We sought the pressure at which the lattice parameter a of Sr2TiMnO6 (P4/mmm) reached 3.80 Å to within 0.01 Å, using PBEsol calculations in VASP. Runs were possible only at 0, 4, 8 and 12 GPa.

The search began at 0 GPa, with a result of 3.85 Å.

4 GPa came next and gave 3.82 Å. It was chosen because the value had been too high and pressure usually shortens the lattice parameters.

Following a straight line through the previous two runs to about 6.7 GPa, we ran at the nearest setting, 8 GPa, and obtained 3.80 Å.

It was within the tolerance, so the search stopped there.